The target is a mean nearest-neighbour distance of 1.9305 Å for TiO2 (I4_1/amd). A deviation of up to 0.0030 Å is acceptable. We change the share of Ti replaced by Zr and calculate with PBEsol in Quantum ESPRESSO. Keep in mind that only a few settings are available. They are 0, 25, 50, 75 and 100 %.

We begin at 50 %. The first run gives 1.9785 Å. The result is above the target. We do not yet know the direction to move. We try 75 % and get 2.0068 Å.

A straight line through the two latest points crosses the target at roughly 8 %. So we go to 0 %, the nearest setting. This gives 1.9294 Å. This is within the tolerance. So the search stops here.

Every run we made so far appears in the table below. The runs are listed from first to last.

```
share replaced (%)  mean nearest-neighbour distance (Å)
50                                               1.9785
75                                               2.0068
0                                                1.9294
```